Finding the right share of Nb replaced by Ta for the mean nearest-neighbour distance of NbP (I4_1md)

To find the share of Nb replaced by Ta at which NbP (I4_1md) has a mean nearest-neighbour distance of 2.5374 Å (within 0.0006 Å), I did a series of PBE runs with SIESTA 5.4.2. We can run at 0, 25, 50, 75 and 100 %, but not at anything in between or beyond those.

The first run, at 100 %, gave 2.5350 Å. The first run used a setting at one end of the range, and its result was too low. That leaves only the settings on one side, so I tried 75 % next, which gave 2.5370 Å. That falls within the tolerance, so no further runs were needed.